For CoIr3Ru2 (Amm2), the strain along [100] under uniaxial stress is sought at which the density equals 16.79 g/cm³ within a tolerance of 0.01 g/cm³. The calculations use SevenNet-0 in SevenNet. At settings other than -2, -1, 0, +1 and +2 %, no runs could be done.

At -1 %, the first calculation yields 16.76 g/cm³. It is known that stretching a crystal usually lowers its density. With the current value too low, the search therefore moves to -2 %, where the result is 16.79 g/cm³. The deviation from the target is now within the tolerance, and the search is concluded.